**Transverse strain of Sr2H2BrCl (P4mm) as a function of strain along [100] under uniaxial stress**

We search for the strain along [100] under uniaxial stress that brings the transverse strain of Sr2H2BrCl (P4mm) to −0.301 %. The tolerance is 0.050 %. All runs use PBEsol in VASP. We can run at -1.6, -0.8, +0.8 and +1.6 %. No other settings are possible.

A run at −0.8 % comes first. It gives 0.260 %. The current value is too high. The next setting follows from physics, because a crystal that is stretched in one direction usually shrinks across it. We choose +1.6 %. It yields −0.530 %. A linear estimate from the last two runs points to about +0.90 %. We run at +0.8 %, the closest setting available. The result is −0.274 %. This falls within the tolerance of the target value, −0.301 %. The search ends after three runs.